Which of the crystals that contain germanium has the wanted mean nearest-neighbour distance

The task is to find, among 11 crystals that contain germanium, a crystal with a mean nearest-neighbour distance of 2.58 Å, give or take 0.03 Å. We compute the candidates one by one with PBEsol in GPAW. Known values of the mean atomic mass for the candidates:

| candidate | structure | mean atomic mass (u) |
|---|---|---|
| LiScZn4Ge4 | P4mm | 60.39 |
| Zn4Si2GeSnN8 | P1 | 38.82 |
| Si2Ge5C5 | Pm | 39.95 |
| Si5Ge3 | Pmm2 | 44.79 |
| ZrSiGeSnO8 | Pm | 36.55 |
| Cu3Ge | Cu3Au type | 65.82 |
| Zn2GePbAs4 | C2 | 88.78 |
| Li2CdGe | P-6m2 | 49.73 |
| HfTiSiGe | Pmmm | 81.77 |
| PdPt3Ge4 | Pm | 122.77 |
| Ge3Sn2Te4Se | Cm | 104.47 |

Earlier results show a trend for crystals that contain germanium. A higher mean atomic mass usually comes with a larger mean nearest-neighbour distance. We choose candidates with this in mind.

1. For Li2CdGe, the first candidate, the mean nearest-neighbour distance is 2.49 Å.
2. This is too low, so we pick a crystal with a higher mean atomic mass: Cu3Ge, at 65.82 u. It gives 2.59 Å.

That matches 2.58 Å. The search ends after two runs.